The search covers 10 crystals of space group P31m, with a target density of 5.252 g/cm³ and a tolerance of 0.100 g/cm³. Calculations are made with r2SCAN+D3(BJ) in the unnamed code, one candidate at a time.

For each candidate, the known mean atomic mass is given in the following table.

```
candidate,mean atomic mass (u)
Al5GaTl6Se9S3,93.24
In6SbAs2P3,87.79
Ga12Te9Se2S,90.63
Zn3Hg3Te2Se3S,110.17
Zn6Sb3BrCl2,75.70
B6SbP5,28.46
AlGa2In3P6,58.06
In6AsN5,69.49
B6Sb5P,58.72
Zn6As3BrCl2,63.99
```

For crystals of space group P31m, earlier calculations indicate that the density is mostly higher where the mean atomic mass is higher. Candidates are selected with this in mind.

Zn6Sb3BrCl2 is calculated first, giving 4.602 g/cm³.

Too low. A higher mean atomic mass is chosen next, that of Ga12Te9Se2S (90.63 u), which yields 5.244 g/cm³.

This matches 5.252 g/cm³ within the tolerance, so the search is concluded with this crystal.